Target: a minimum direct gap of 1.454 eV for Ba2NbInO6 (P4/mmm), within 0.005 eV. Parameter: biaxial strain in the (001) plane. Method: PBE in Quantum ESPRESSO 7.5. Calculations are available only at the following settings: -1, -0.5, 0, +0.5 and +1 %.

Run 1 at −1 % gives 1.535 eV. The first run used a setting at one end of the range, and its result was too high. Only settings on one side of it remain, so −0.5 % is run next. It gives 1.511 eV. A straight line through the last two points meets the target at about +0.69 %, so the next run is at +0.5 %, the nearest available setting. It gives 1.463 eV. Continuing in the same direction, a run at +1 % gives 1.439 eV. Settings +0.5 % and +1 % are adjacent among those available, and the target of 1.454 eV lies between their results. Neither result is within the tolerance. The closest is that of +0.5 %, at 1.463 eV. Linear interpolation between the two results reaches 1.454 eV at about +0.69 %.